We looked for the biaxial strain in the (001) plane that brings the band gap of CaF2 (fluorite) to 6.945 eV (tolerance 0.040 eV), calculating with AM05 in SIESTA 5.4.2. The settings open to us are limited to 0, +1.5, +3 and +4.5 %.

Starting at 0 %, we obtain 7.390 eV.
Starting from an extreme setting gave a value above the target. That leaves only the settings on one side, and +1.5 % comes next, at 7.161 eV.
A straight line through the last two runs reaches the target at about +2.9 %. The nearest available setting is +3 %, which gives 6.920 eV.
This is close enough to 6.945 eV, and the search ends after three runs.

The table below summarises each run in turn, in the order carried out.

| strain (%) | band gap (eV) |
|---|---|
| 0 | 7.390 |
| 1.5 | 7.161 |
| 3 | 6.920 |